# Target volume per atom for WC (WC type): search over share of W replaced by Mo

This search targets a volume per atom of 10.536 Å³, within 0.007 Å³, for WC (WC type), varying the share of W replaced by Mo. All runs use PET-MAD-S 1.6 in UPET. Runs can be performed at 0, 33.3, 66.7 and 100 %, and at no other setting.

The first run, at 100 %, gives 10.392 Å³.

The first run used the extreme setting at one end of the available range, and its value was already too low. Only settings on one side of it could therefore raise the value, and the next run used 66.7 %, which gave 10.440 Å³.

A linear estimate based on the last two runs points to about 0 %, and the nearest available setting, 0 %, yields 10.534 Å³.

This is within the tolerance, and the search was stopped after three runs.

Table of all runs, listed in the order in which they were carried out:

\begin{tabular}{lr}
\hline
share replaced (\%) & volume per atom (Å³) \\
\hline
100 & 10.392 \\
66.7 & 10.440 \\
0 & 10.534 \\
\hline
\end{tabular}